Calculations with r2SCAN in VASP 6.6.1 are used to find the biaxial strain in the (0001) plane at which the density of NbVCN (P3m1) comes to 7.502 g/cm³, within 0.030 g/cm³. Only the settings -3, -1.5, 0, +1.5 and +3 % are available for the runs.

A first run was made at 0 %, giving 7.151 g/cm³.

With the value so far being too low, the search is moved towards -3 %, because stretching a crystal usually lowers its density. This run gives 7.489 g/cm³.

The result lies within the tolerance of the target, and no further runs are made. In total, two runs were required.